**Which biaxial strain in the (001) plane sets the volume per atom of RuO2 (rutile) to a given value**

The aim is the biaxial strain in the (001) plane at which RuO2 (rutile) has a volume per atom of 10.19 Å³ (tolerance 0.03 Å³). Runs were done with PBEsol in SIESTA 5.4.2. The setting can only take the values -2.4, -1.2, 0, +1.2 and +2.4 %.

I began at 0 % and got 10.33 Å³. Current result: too high. Stretching a crystal usually gives it more volume, so the correction points one way, and -1.2 % is the next run. It gives 10.17 Å³. This meets the target within the tolerance. Total: two runs.